The question is which of 13 crystals of four elements has a band gap of 5.1 eV, within 0.2 eV. I calculated the band gap for one candidate at a time, with r2SCAN0 in VASP 6.6.1. I took structures that had already been relaxed with r2SCAN. Each candidate's mean atomic mass is already available. I list them below.

| candidate | mean atomic mass (u) |
|---|---|
| Na3AgGe2S6 (P1) | 42.87 |
| CsScTl2F6 (I4/m) | 70.06 |
| MgHgPb2As4 (I-4) | 117.37 |
| InCuSeS (P-4) | 72.35 |
| Ba2TiSnO6 (P4/mmm) | 53.72 |
| Cd4TeSeS2 (Amm2) | 90.04 |
| Cd4Te2SeS (P-42m) | 101.98 |
| CsNaNb2O6 (P4/mmm) | 43.77 |
| Cs2Tl2Br3Cl3 (Fmm2) | 102.06 |
| K4MgNi3F12 (Im-3m) | 29.24 |
| Y6ScGaN8 (P2/m) | 47.51 |
| Ga6Sb2AsP3 (P3m1) | 69.14 |
| CaMgNi4O8 (I-4) | 30.51 |

Among crystals of four elements, a higher mean atomic mass mostly goes with a smaller band gap. That is what earlier results show. It guided my choice here. I started with Cs2Tl2Br3Cl3, which gives 2.1 eV. That is too low. So the next candidate has a lower mean atomic mass: Ba2TiSnO6, at 53.72 u. It gives 5.2 eV. That settles it, after two runs in total.